The aim is to identify which of 12 crystals of space group Amm2 that contain oxygen has a mean nearest-neighbour distance of 1.9395 Å, to within 0.0100 Å. The mean nearest-neighbour distance is calculated with PBE in VASP, one candidate at a time.

The following table lists the known mean atomic mass of each candidate.

\begin{tabular}{lr}
\hline
candidate & mean atomic mass (u) \\
\hline
ZrSnPb2O6 & 72.0 \\
Ba2HfTiO6 & 59.7 \\
GeSiO3 & 29.7 \\
Ta3VO10 & 53.8 \\
SrCaTi2O6 & 31.9 \\
Sr2TiPbO6 & 52.6 \\
Mg2ZrTiO6 & 28.4 \\
Zn3CuO4 & 40.5 \\
SrCaHf2O6 & 58.1 \\
NbPb2AsO6 & 67.8 \\
K4Bi2O5 & 59.5 \\
SrCaZr2O6 & 40.6 \\
\hline
\end{tabular}

The choice of candidates draws on earlier results for crystals of space group Amm2 that contain oxygen, which indicate that a higher mean atomic mass mostly goes together with a larger mean nearest-neighbour distance. For Sr2TiPbO6, the first crystal considered, the mean nearest-neighbour distance comes out as 2.0751 Å. Since the result exceeds the target, the next candidate is chosen with a lower mean atomic mass. This is Zn3CuO4, with a mean atomic mass of 40.5 u, and its calculation yields 1.9863 Å. Linear estimation from the two latest results indicates a mean atomic mass of about 34.1 u. Of those remaining, SrCaTi2O6 (31.9 u) is the nearest, and it gives 2.0284 Å. With SrCaTi2O6, the result diverged from the target in spite of the rule of thumb, which suggests that more than the mean atomic mass is involved. To lower the result, a candidate with a lower mean atomic mass is selected, namely Mg2ZrTiO6 (28.4 u). It yields 1.9298 Å. This crystal is therefore the one that was sought, and the search ends after four runs.